In this exercise, we search 14 crystals that contain scandium for one with an effective electron mass of 1.11 mₑ, to within 0.05 mₑ. Each candidate is calculated separately with PBE in VASP 6.6.1.

From earlier calculations we already know the band gap of every candidate. Here they are:

| candidate | band gap (eV) |
|---|---|
| Sc3GaInN5 (R3m) | 1.1 |
| ScGaAs2 (R3m) | 0.7 |
| YScIn2N4 (Cm) | 1.1 |
| Y2ScInN4 (I-4m2) | 0.8 |
| Ba2ScTaO6 (Fm-3m) | 3.0 |
| Sc6Ga2InN9 (P-31m) | 0.9 |
| ScGa5N6 (Cm) | 1.9 |
| Sc3GaB2N6 (Cm) | 1.7 |
| ScInSiGeO7 (P1) | 3.1 |
| ScTaGe2O8 (I-4) | 3.4 |
| RbScPBr (R3m) | 2.1 |
| YSc2In2N5 (C2/m) | 1.4 |
| Sc2Al2GaN5 (C2/m) | 1.0 |
| Y2Sc2InN5 (R3m) | 0.6 |

We pick candidates with one trend in mind. In earlier results for crystals that contain scandium, a larger band gap mostly came with a larger effective electron mass.

We start with YSc2In2N5. Its effective electron mass is 0.49 mₑ.

Since we are below the target, we move to a larger band gap and try ScInSiGeO7, with a band gap of 3.1 eV. This gives 0.44 mₑ.

This goes against the rule of thumb: ScInSiGeO7 takes us further from the target. Clearly the band gap is not the only factor, and the search goes on. Since we are below the target, we move to a larger band gap and try ScTaGe2O8, with a band gap of 3.4 eV. This gives 1.08 mₑ.

That meets the target of 1.11 mₑ within the tolerance, so this is the crystal we wanted.